For Be3AlBi2P (P-6m2), the task is to find the pressure at which the lattice parameter a comes to 3.77 Å, give or take 0.01 Å. The runs were done with SevenNet-0 in SevenNet. One thing to be aware of is that the setting cannot be varied freely. Runs are possible at 0, 2, 4 and 8 GPa and at no other values.

A first run at 8 GPa gives 3.73 Å. The current result is too low, and pressure usually shortens the lattice parameters. Putting those two together, the next setting to try was 2 GPa. It gave 3.79 Å. Drawing a straight line through the last two results puts the target at roughly 4.0 GPa. The closest setting I could use is 4 GPa, and it gives 3.77 Å. This is close enough to the target of 3.77 Å, and the search ends after three runs.